I have 13 crystals of three elements to choose from and want one with a basal-plane Drude plasma energy of 3.7 eV, within 0.2 eV. The basal-plane Drude plasma energy is calculated with PBEsol in VASP 6.6.1, candidate by candidate. The following table lists the Fermi velocity for every candidate, as known from earlier calculations.

```
candidate,structure,mean Fermi velocity (×10⁵ m/s)
VAgTe2,R-3m,1.683
LiTiO2,P-3m1,4.453
FeCoPt,P3m1,2.725
TiTaC,R3m,3.613
CoNi2Cu,R-3m,3.096
HfVN2,R3m,2.613
MgTaPt2,P4/mmm,6.446
NbCo2Ru,P4/mmm,3.300
CoNiPt2,I-4m2,2.852
Ag2AuSn,P-3m1,11.248
Ru2WMo,P4/mmm,5.245
TaAl2W,P4/mmm,4.811
CoCu2Pt,P4mm,3.596
```

Within crystals of three elements, the earlier data show that a higher Fermi velocity usually means a higher basal-plane Drude plasma energy. This guides which crystal I look at next.

For TaAl2W, the first crystal I calculate, the result is 6.4 eV. That is too high, so I turn to a crystal with a lower Fermi velocity: VAgTe2, whose Fermi velocity is 1.683 ×10⁵ m/s. It gives 2.6 eV. From the last two results, a straight line suggests a Fermi velocity near 2.588 ×10⁵ m/s. I take HfVN2, the nearest of those left at 2.613 ×10⁵ m/s, and obtain 3.6 eV. That matches the target of 3.7 eV, and I stop after three runs.